### Finding a crystal with a given band gap among crystals of space group R3 that contain nitrogen

Let us find, among 9 crystals of space group R3 that contain nitrogen, one whose band gap is 2.92 eV within 0.10 eV. We calculate the candidates one by one with HSE06@PBE in GPAW. Keep in mind that the geometries come from an earlier relaxation with PBE. We already know the mean atomic mass of every candidate, as listed below.

| candidate | mean atomic mass (u) |
|---|---|
| Al5GaN6 | 24.1 |
| Ge3Sn3N8 | 49.0 |
| AlB5N6 | 13.8 |
| Al5InN6 | 27.8 |
| Ga5InN6 | 45.6 |
| Si3Ge3N8 | 29.6 |
| Zr3Si3N8 | 33.6 |
| Hf3Ge3N8 | 61.8 |
| Al2InN3 | 35.1 |

Earlier results for crystals of space group R3 that contain nitrogen show that those with a higher mean atomic mass mostly have a smaller band gap. We use this to guide the choice.

Our first calculation is for Al5GaN6, and it gives a band gap of 4.92 eV.

Since the result exceeds the target, the next candidate has a higher mean atomic mass. This is Ga5InN6 (45.6 u), which gives 2.33 eV.

The last two results define a straight line that meets the target at a mean atomic mass of around 40.7 u. The nearest remaining crystal is Al2InN3 (35.1 u), which gives 2.98 eV.

That matches the target of 2.92 eV, so the search ends with this crystal.